**Screening crystals of space group P-3m1 for a specified elastic constant C44**

Calculations with SevenNet-l3i5 in SevenNet are used to find, among 12 crystals of space group P-3m1, one whose elastic constant C44 equals 136 GPa within 4 GPa. One candidate is calculated at a time.

Earlier calculations give the following values of volume per atom for the candidates.

| candidate | volume per atom (Å³) |
|---|---|
| Na3Ta2NbO9 | 12.721 |
| MnCo9Pt2 | 11.633 |
| Ba3Nb2PbO9 | 16.703 |
| Ag3Bi2SbTe6 | 29.600 |
| HfWN2 | 11.282 |
| ZnCd2F6 | 12.866 |
| Ti2NbN3 | 10.074 |
| ScTaS2 | 16.379 |
| Al2Mo4CN | 13.268 |
| Ga2InBiO6 | 12.895 |
| Hf3V3Al6C10 | 10.966 |
| TaAlN2 | 9.759 |

Earlier results for crystals of space group P-3m1 show that those with a larger volume per atom mostly have a lower elastic constant C44. This guides the choice of the next candidate.

1. Ti2NbN3 is taken first. Its elastic constant C44 comes out as 141 GPa.
2. To bring the result down, a crystal with a larger volume per atom is chosen, namely Hf3V3Al6C10 at 10.966 Å³, and it yields 132 GPa.

Hf3V3Al6C10 gives 132 GPa, which meets the target of 136 GPa, after two runs.